Finding a suitable maximum gap near the Fermi level among germanium-doped crystals

One by one, 11 germanium-doped crystals are calculated with LDA in GPAW, with the goal of finding a maximum gap near the Fermi level of 1.374 eV within 0.080 eV. For each candidate, the table below lists the distance to the site's neighbours obtained in earlier calculations.

\begin{tabular}{lrrr}
\hline
candidate & crystal structure & defect & mean distance to neighbours (Å) \\
\hline
AlInAsP & R3m & Ge-doped, cell of 28 atoms & 2.47 \\
Ga2AsP & P-4m2 & Ge-doped, cell of 32 atoms & 2.39 \\
Al3AsP2 & I-4m2 & Ge-doped, cell of 30 atoms & 2.38 \\
AlGa2InAs4 & Cm & Ge-doped, cell of 32 atoms & 2.47 \\
AlIn2AsP2 & I-4m2 & Ge-doped, cell of 30 atoms & 2.55 \\
Mg2SiSnN4 & I-4 & Ge-doped, cell of 32 atoms & 1.86 \\
BN & – & Ge-doped, sheet, cell of 32 atoms & 1.81 \\
AlP & zinc blende & Ge-doped, cell of 32 atoms & 2.42 \\
GaAlAs2 & P-4m2 & Ge-doped, cell of 32 atoms & 2.41 \\
Al4GaP5 & I-4 & Ge-doped, cell of 30 atoms & 2.42 \\
AlGaSbAs & P3m1 & Ge-doped, −2\% biaxial strain in the (0001) plane, cell of 36 atoms & 2.40 \\
\hline
\end{tabular}

Earlier results for germanium-doped crystals show that those with a larger distance to the site's neighbours mostly have a smaller maximum gap near the Fermi level. This trend guides the choice among the candidates. A first calculation on Ge-doped AlP yields 1.069 eV. This is too low, so a crystal with a smaller distance to the site's neighbours is chosen next: Ge-doped Al3AsP2, with a distance to the site's neighbours of 2.38 Å. It gives 1.319 eV. That crystal meets the target within the tolerance, so the search concludes here, having taken two runs.